The task is to find the strain along [0001] under uniaxial stress at which the band gap of AgBiSe2 (R-3m) reaches 0.397 eV, within 0.010 eV. Each run is an SCAN calculation in VASP 6.6.1. A prior relaxation with PBE provided the crystal structures for these calculations. Runs are available only at the following settings: -1.5, 0, +1.5 and +3 %.

The first run, at 0 %, gives 0.319 eV. With one result too low and no direction known, the next run goes to +1.5 %. It gives 0.392 eV. That lies within the tolerance, which ends the search.